The task is to find the biaxial strain in the (010) plane at which WMo3S8 (Pmm2) has a density of 5.52 g/cm³, to within 0.01 g/cm³, using calculations with rev-vdW-DF2 in Quantum ESPRESSO. The calculations in this exercise can only be run at the following settings: -1, 0, +1 and +2 %.

At -1 %, where we start, the calculation gives 5.70 g/cm³. Since the value is too high and stretching a crystal usually lowers its density, there is no need to test settings on the other side. The next run, at +1 %, produces 5.52 g/cm³. This meets the target of 5.52 g/cm³ within the tolerance, and the search is complete.